# Search among crystals of three elements for a target formation energy

A formation energy of −1.197 eV/atom, within 0.100 eV/atom, is looked for among 16 crystals of three elements. Candidates are calculated singly with PBEsol in VASP. The table below gives the known mean atomic mass of every candidate.

| candidate | structure | mean atomic mass (u) |
|---|---|---|
| Mn5Co4Pd | P4/mmm | 61.7 |
| Ga3Sb2As | P-4m2 | 87.9 |
| LiNbO3 | cubic perovskite | 29.6 |
| In2AsP | P4/nmm | 83.9 |
| VMoN2 | P-3m1 | 43.7 |
| Mg3ZnO4 | Pm-3m | 25.3 |
| Ti3TaSi8 | Pmm2 | 45.8 |
| MgPbS2 | Pmmn | 73.9 |
| Ga3In5Te8 | C2 | 112.8 |
| Ag5Au4Sn3 | P3m1 | 140.3 |
| Mn2FeCo5 | I4/mmm | 57.5 |
| Ba2TeO5 | C2/c | 60.3 |
| Cr8B3C | P422 | 38.4 |
| NdCdAu | P6_3/mmc | 151.2 |
| Si2PbN4 | Pm | 45.6 |
| In3BrO4 | P4/mmm | 61.0 |

For crystals of three elements, earlier results indicate that the formation energy is mostly higher when the mean atomic mass is higher. This trend was applied when selecting candidates.

For NdCdAu, the first candidate, a formation energy of −0.577 eV/atom is calculated.

Too high a value is found, so the search moves to a lower mean atomic mass. For Ga3In5Te8, with 112.8 u, −0.221 eV/atom is obtained.

For Ga3In5Te8, the value moved away from the target, contrary to the rule of thumb. The mean atomic mass is therefore not the only factor, and the search goes on. With the result above the target, MgPbS2 is calculated next, as its mean atomic mass of 73.9 u is lower. This yields −0.951 eV/atom.

Following a straight line through the last two results, a mean atomic mass of about 60.8 u should fit. In3BrO4, with 61.0 u, is the nearest remaining and gives −1.253 eV/atom.

Since the result lies within the tolerance of the target, the search among the crystals is ended here, after four runs.